I searched for the biaxial strain in the (001) plane at which the minimum optical phonon frequency of Co2P (antifluorite) is 276.95 cm⁻¹, give or take 2.00 cm⁻¹, using PBEsol in the unnamed plane-wave code. Only 0, +0.75, +1.5 and +2.25 % are available as settings for these runs.

The run at 0 % came first, with 310.24 cm⁻¹. After the first result came back too high at an end of the range, the search could only go one way. +0.75 % was next in line and returned 299.25 cm⁻¹. A linear estimate from the last two runs gives about +2.27 %. Running at +2.25 %, the nearest setting available, gave 276.67 cm⁻¹. Since that falls inside the tolerance, no further runs were needed. In total it took three runs.